The task: among 9 crystals of space group Pm that contain nitrogen, find one with a mean nearest-neighbour distance of 1.7822 Å, within 0.0200 Å. Each candidate is calculated in turn with PBEsol in VASP 6.6.1. We already have the mean atomic mass for all candidates:

```
candidate   mean atomic mass (u)
Ba3SrBr2N2                  85.9
Sc2GaBN4                    28.3
Al3As3N8                    29.8
AlGa3As2N2                  51.8
ZrSi5N8                     24.6
TiSi5N8                     21.5
ScAlGa2N4                   33.4
Sc2AlGa3N6                  34.2
Zr4HfVN6                    56.5
```

Among crystals of space group Pm that contain nitrogen, a higher mean atomic mass mostly goes with a larger mean nearest-neighbour distance. Earlier results show this. We use it to pick the next candidate.

For TiSi5N8, the first candidate, the calculation gives 1.7455 Å.

The value is below the target. Next is ZrSi5N8, with a higher mean atomic mass of 24.6 u. It gives 1.7532 Å.

That is too low. So a crystal with a higher mean atomic mass comes next: Sc2GaBN4, whose mean atomic mass is 28.3 u. It gives 1.7903 Å.

The result matches 1.7822 Å within the tolerance. The search among the crystals stops here.